### Searching among sheets that contain oxygen for a chosen work function

The search covers 8 sheets that contain oxygen. The target is a work function of 4.82 eV with a tolerance of 0.10 eV, and each candidate is calculated singly with PBE+D3(BJ) in GPAW 26.7.0.

The table below lists the mean nearest-neighbour distance for each candidate. These values come from earlier calculations.

| candidate | form | mean nearest-neighbour distance (Å) |
|---|---|---|
| TaNbO4 | 2 layers | 2.0245 |
| CuSnO2 | 3 layers | 2.0296 |
| MnCo2O6 | 2 layers | 1.8827 |
| VOF | single layer | 1.9678 |
| FeCoO4 | 2 layers | 1.8828 |
| NbWO4 | single layer | 2.0363 |
| CoO2 | 5 layers | 1.8769 |
| TiBrO | single layer | 2.1809 |

Earlier work on sheets that contain oxygen links the mean nearest-neighbour distance to the work function inversely. Where the mean nearest-neighbour distance is larger, the work function mostly falls. This guides the selection. First, TaNbO4 is examined. Its work function is 6.88 eV. This result is too high. A crystal with a larger mean nearest-neighbour distance is taken next. This is TiBrO, with a mean nearest-neighbour distance of 2.1809 Å, and it gives 4.77 eV. This is the crystal that was looked for. No further candidate needs to be examined.